**Screening crystals that contain strontium by formation energy**

Task: among 13 crystals that contain strontium, find one with a formation energy of -3.160 eV/atom to within 0.100 eV/atom. Candidates are calculated one after another with PBEsol in the unnamed plane-wave code.

Below is the volume per atom per candidate, as found in earlier calculations.

| candidate | volume per atom (Å³) |
|---|---|
| SrCuSO (Cmcm) | 18.375 |
| Sr2Ti2As2OF2 (I4/mmm) | 17.231 |
| SrZnF4 (Cmc2_1) | 13.645 |
| SrRh2 (cubic Laves) | 18.448 |
| SrZn2AsP (P4mm) | 23.368 |
| Sr2InPd2 (C2/c) | 24.849 |
| SrMgInAg (I4/mmm) | 24.610 |
| Sr3Ir2S7 (C2/m) | 20.847 |
| SrPt2 (cubic Laves) | 19.424 |
| BaSrCa8 (P4/m) | 43.258 |
| SrCaTi2O6 (I-42m) | 11.402 |
| BaSrTe4O12 (Amm2) | 14.379 |
| Sr4Te3S (Pm-3m) | 33.918 |

Among crystals that contain strontium, a larger volume per atom mostly goes with a higher formation energy in earlier results. We use that to guide the choice. Starting with BaSrTe4O12: -1.574 eV/atom. Too high, so we chose SrCaTi2O6, with a smaller volume per atom of 11.402 Å³. It gives -3.241 eV/atom. That matches -3.160 eV/atom within the tolerance, so this is our crystal.